Going through crystals of space group Cmcm for one with the wanted electronic permittivity

Which of these 9 crystals of space group Cmcm has an electronic permittivity of 4.354, give or take 0.090? We work through them one by one with PBE runs in Quantum ESPRESSO.

Each candidate's band gap is known from previous calculations and listed below.

```
candidate,band gap (eV)
CsAuSe,1.665
CaBi2O4,1.134
TlCl,2.599
NaHO,2.814
AgBF4,3.130
KTaO3,4.175
NaBF4,7.762
CsSrCl3,5.242
RbSrCl3,5.163
```

The choice is guided by earlier results for crystals of space group Cmcm, where a larger band gap mostly came with a lower electronic permittivity. Starting with CaBi2O4: 7.131. Since the value exceeds the target, the next candidate is KTaO3, whose band gap is larger at 4.175 eV. Its result is 2.711. The linear estimate points to a band gap of about 3.045 eV. Closest among the rest is AgBF4, with 3.130 eV. Result: 2.096. Not what the rule of thumb predicted: AgBF4 is further off. Band gap isn't everything here. On to the next. A result that low called for a smaller band gap. The next candidate, CsAuSe, with a band gap of 1.665 eV, gave 4.339. That settles it: this is the crystal we were looking for.